At what biaxial strain in the (001) plane does the minimum direct gap of CdF2 (fluorite) reach 3.323 eV, within 0.005 eV? This is determined by calculations with PBEsol in Quantum ESPRESSO. The available settings are limited to 0, +0.75, +1.5 and +2.25 %, and no runs can be made at other values.

The first run, at 0 %, gives 3.357 eV. Since the first run was made at an extreme setting and returned a value that was too high, the search can continue in one direction only. The next run used +1.5 % and gave 3.288 eV. A straight line through the last two runs reaches the target at about +0.74 %. The nearest setting available is +0.75 %, which gives 3.324 eV. The target is 3.323 eV, and this result falls within the tolerance. The search ends after three runs.